At which pressure does the lattice parameter c of InAgS2 (R-3m) come to 18.58 Å, within 0.06 Å? Calculations with PET-MAD-S 1.6, run in UPET 0.3.1, are used to answer this. The available settings are limited to 0, 4, 8 and 16 GPa.

First, 0 GPa is tried, giving 19.23 Å. The value so far is too high. Since pressure usually shortens the lattice parameters, 4 GPa was run next. It gave 18.87 Å. A linear estimate from the last two runs puts the target near 7.2 GPa. The closest setting available is 8 GPa, which gives 18.58 Å. This result lies within the tolerance, so no further runs are needed. Total: three runs.